To find the strain along [001] under uniaxial stress at which the band gap of Ba3HfTi2O9 (Amm2) comes to 2.98 eV (within 0.01 eV), I did a series of r2SCAN calculations with VASP 6.6.1. For the setting itself, the options are limited to -2.4, -1.2, 0, +1.2 and +2.4 %.

Starting at 0 %, the calculation gave 3.00 eV. Too high, but with only one run I couldn't tell which way to move. A second run at +1.2 % gave 3.05 eV.

On the other side, at -1.2 %, the result was 2.94 eV, after the last step had gone the wrong way. Neither of the adjacent settings -1.2 % and 0 % gets within the tolerance, although 2.98 eV lies between what they give. The best of them is 0 %, with 3.00 eV. By linear interpolation the target would be reached at about -0.4 %, which is not one of the available settings.